At what pressure does the Grüneisen parameter of BeO (wurtzite) reach 0.87, within 0.01? Calculations with PBEsol in Quantum ESPRESSO 7.5 answer this. Only 0, 3, 6 and 12 GPa can be used as settings.

First run: 0.92 at 0 GPa.

The search began at the end of the range. That first value was too high. So the remaining settings all lie on one side. Next comes 6 GPa, which gives 0.86. This is within the tolerance of the target. The search ends.